Searching among crystals that contain iodine for a crystal with a chosen bulk modulus

Among 12 crystals that contain iodine, one with a bulk modulus of 11.54 GPa within 1.00 GPa is sought. The calculations use MACE-MPA-0+D3(BJ) in MACE, one candidate at a time.

From earlier calculations, volume per atom is already known for each candidate:

```
candidate,volume per atom (Å³)
CdPbI4 (P2/m),38.5
LaY3I4O4 (I4mm),24.2
Cs2RbI3 (I4/mmm),53.3
Bi2IBrO2 (P4mm),22.0
SeI2 (rutile),40.6
La2HSe2I (Pmm2),27.5
LaYGeI2 (R3m),33.9
La2GeI2 (R-3m),36.1
BiSbI3Cl3 (P3),37.5
K2PtI2Br2 (Cmmm),36.3
Ba2C2S2IN2Cl (Pm),26.0
La3YI4O4 (I4mm),25.0
```

For crystals that contain iodine, earlier results indicate that bulk modulus mostly falls where volume per atom is larger. The search uses this to pick candidates.

For the first candidate, BiSbI3Cl3, the bulk modulus comes out at 7.36 GPa. The value lies below the target. A candidate with a smaller volume per atom is needed. LaYGeI2, at 33.9 Å³, gives 33.34 GPa. From the last two results, a straight line points to a volume per atom of about 36.9 Å³. Closest to that is K2PtI2Br2, with 36.3 Å³, which gives 11.28 GPa. Here the result is within the tolerance around the target 11.54 GPa, so this is the crystal sought.